# Finding the right biaxial strain in the (0001) plane for a chosen minimum direct gap in ScGaN2 (P3m1)

For ScGaN2 (P3m1), the aim is a minimum direct gap of 1.893 eV, within 0.060 eV. The question is what biaxial strain in the (0001) plane gets there, and PBEsol calculations in Quantum ESPRESSO 7.5 answer it. Here the choice is restricted: a run can be set up at -3, -1.5, 0, +1.5 and +3 %, but nowhere else.

The search opens at 0 %, with a result of 2.284 eV.

Too high, then. To learn which way the value moves, a second calculation at −1.5 % follows, and it yields 2.490 eV.

A straight line through the last two runs reaches the target at about +2.8 %. The nearest available setting is +3 %, which gives 1.419 eV.

The last two points, joined by a straight line, suggest about +1.0 %. Taking the nearest setting, +1.5 %, the result is 1.868 eV.

Close enough: the search is complete.